## Selecting one of the crystals that contain sodium by its mean nearest-neighbour distance

Goal: among 12 crystals that contain sodium, find one with a mean nearest-neighbour distance of 2.79 Å within 0.04 Å. The mean nearest-neighbour distance is computed with PBEsol in VASP for one candidate after another.

Known values of the mean atomic mass for all candidates:

| candidate | structure | mean atomic mass (u) |
|---|---|---|
| Cs3NaCl4 | Pm-3m | 70.4 |
| NaMgF3 | cubic perovskite | 20.9 |
| NaReO4 | I4_1/a | 45.5 |
| Na3TaNb2O9 | Cmmm | 38.6 |
| Cs2NaBiCl6 | Fm-3m | 71.0 |
| Na2SeO4 | Cmcm | 27.0 |
| NaAg7O4 | R-3m | 70.2 |
| NaInSe2 | I4/mcm | 73.9 |
| NaMnFeAs2 | Cmme | 56.7 |
| Na3Ca2Cl7 | I4/mmm | 33.1 |
| NaTiSnBiO6 | R3 | 49.5 |
| NaNbO3 | P4mm | 32.8 |

My choice follows a trend from earlier results for crystals that contain sodium: a higher mean atomic mass mostly means a larger mean nearest-neighbour distance.

The first calculation, for NaNbO3, gives a mean nearest-neighbour distance of 2.04 Å.

That is too low, so the next candidate should have a higher mean atomic mass. I chose NaMnFeAs2, whose mean atomic mass is 56.7 u. It gives 2.49 Å.

A linear estimate from the last two results points to a mean atomic mass near 72.6 u. The closest remaining crystal is NaInSe2, at 73.9 u, which gives 2.78 Å.

That matches the target of 2.79 Å, and the search ends after three runs.